Which of 8 crystals of two elements has a band gap of 3.41 eV, within 0.30 eV? Band gap is calculated one candidate at a time with AK13 in VASP 6.6.1. Relaxation of the structures was done earlier, with HSE06+D3. Candidates and their known mean atomic mass:

```
candidate  structure  mean atomic mass (u)
CS2           rutile                  25.4
MoSe2            R3m                  84.6
SiS2       CdI2 type                  30.7
WS2         P6_3/mmc                  82.7
Te2C        P4_2/mnm                  89.1
CO2           rutile                  14.7
InSe             R3m                  96.9
CO2             Pnma                  14.7
```

For crystals of two elements, earlier results link a higher mean atomic mass mostly to a smaller band gap, which guides the next choice.

Run 1 is Te2C, with band gap at 1.69 eV.

The result is too low, so WS2 follows, its mean atomic mass lower at 82.7 u. Result 1.54 eV.

The result for WS2 goes the wrong way. Mean atomic mass does not decide everything. Search goes on. To bring the value up, we move to a lower mean atomic mass and take CS2, at 25.4 u. The calculation gives 3.56 eV.

This crystal lies within tolerance of the target, and the search is complete.